## Screening crystals that contain hafnium by formation energy

For 12 crystals that contain hafnium, a formation energy of -0.73 eV/atom is sought, within 0.07 eV/atom. One candidate at a time is calculated, using r2SCAN in VASP 6.6.1. For each candidate, mean nearest-neighbour distance has already been calculated. The results are given in the table.

| candidate | structure | mean nearest-neighbour distance (Å) |
|---|---|---|
| Sr2ZrHfO6 | C2/m | 2.1636 |
| HfVSi | P4/nmm | 2.5923 |
| HfSi3Se8 | C2/m | 2.4480 |
| ZrHfTi2N4 | Cmme | 2.1757 |
| HfNbRe2 | C2/m | 2.7431 |
| HfNb5C3N3 | Cm | 2.1858 |
| HfTa5C6 | P-3m1 | 2.2388 |
| ZrHfAlN3 | P3m1 | 2.1457 |
| HfRuTe | half-Heusler | 2.7086 |
| Hf2SiGe | C2/m | 2.6955 |
| HfCoSb | half-Heusler | 2.6998 |
| ZrHfTiNbSi4 | Pm | 2.5318 |

Among crystals that contain hafnium, a larger mean nearest-neighbour distance has mostly been found together with a higher formation energy. The choice of candidates is guided by this.

The first candidate is HfNbRe2. Its formation energy comes out as -0.19 eV/atom. This is too high. So a crystal with a smaller mean nearest-neighbour distance is taken next: HfVSi, with 2.5923 Å. It gives -0.78 eV/atom. This crystal meets the requirement. The search is finished after two runs.